Using HSE06@PBE in GPAW, I went through 9 crystals that contain silicon one at a time to find one with a minimum direct gap of 7.6 eV, allowing 0.2 eV. I used structures that had been relaxed beforehand with r2SCAN.

Here is the mean atomic mass for each candidate, which was known beforehand.

<table>
<tr><th>candidate</th><th>structure</th><th>mean atomic mass (u)</th></tr>
<tr><td>CaLi2SiO4</td><td>I-42m</td><td>18.3</td></tr>
<tr><td>Zr2HfSiO8</td><td>Immm</td><td>43.1</td></tr>
<tr><td>Hf3Si5C8</td><td>P-4</td><td>48.2</td></tr>
<tr><td>SiGeO4</td><td>Imm2</td><td>27.5</td></tr>
<tr><td>Si2Ge2Sn</td><td>Cm</td><td>64.0</td></tr>
<tr><td>Mg2SiGeO6</td><td>Cc</td><td>24.5</td></tr>
<tr><td>Zn2SiO4</td><td>I-42d</td><td>31.8</td></tr>
<tr><td>SrSi6N8</td><td>Imm2</td><td>24.5</td></tr>
<tr><td>Si9C</td><td>I-4</td><td>26.5</td></tr>
</table>

For crystals that contain silicon, a higher mean atomic mass had mostly gone with a smaller minimum direct gap in earlier results. I chose candidates with that in mind.

1. I started with SrSi6N8, which gave 4.9 eV.
2. Too low, so I moved to a lower mean atomic mass and tried CaLi2SiO4, whose mean atomic mass is 18.3 u. The result was 7.7 eV.

That was within the tolerance of the target, so this crystal was the one I was looking for.